# Finding a wanted band gap among crystals of four elements

Among 15 crystals of four elements, I wanted to find one with a band gap of 2.2 eV, allowing 0.2 eV. Rather than calculating all of them, I computed the band gap with PBEsol in the unnamed plane-wave code for one candidate after another.

From earlier calculations, the mean nearest-neighbour distance of each candidate is already known. I list these values in the following table.

```
candidate   structure  mean nearest-neighbour distance (Å)
AlGa2BiO6          Cm                               1.9135
LuY2ScO6           Cm                               2.1237
BaPdS2O          Cmcm                               2.2848
BeCd4Te4Se        R3m                               2.6423
AlAgSeS           R3m                               2.3152
Ta2NbWMo2        Cmm2                               2.7454
SiPbB2O6          R-3                               1.5382
Ga4Te2Se3S         Cm                               2.4095
Zr4Hf2C3N3         Cm                               2.2800
TiRuW2O8           Cm                               1.9334
HfTiPb2O6         R3m                               2.0568
SrSc2ZrO6         R32                               2.0393
CrW3Mo2N6          R3                               2.1120
ZrHfSi2O8        C2/m                               1.7797
TiZnCu2S4       I-42m                               2.2745
```

My choice is guided by earlier results for crystals of four elements, in which those with a larger mean nearest-neighbour distance mostly show a smaller band gap.

For TiZnCu2S4, the first candidate, I obtain 0.6 eV. Since the value falls short of the target, the next candidate should have a smaller mean nearest-neighbour distance. I chose TiRuW2O8 (1.9334 Å) and obtained 0.0 eV. Contrary to expectation, TiRuW2O8 moves the result away from the target. The mean nearest-neighbour distance is thus only a partial guide, but I keep to the search. Since the value falls short of the target, the next candidate should have a smaller mean nearest-neighbour distance. I chose ZrHfSi2O8 (1.7797 Å) and obtained 2.6 eV. A linear estimate from the last two results places the target near a mean nearest-neighbour distance of 1.8033 Å. The closest remaining candidate is AlGa2BiO6 (1.9135 Å), which gives 2.1 eV. With this, I have found the crystal sought. The search took four runs.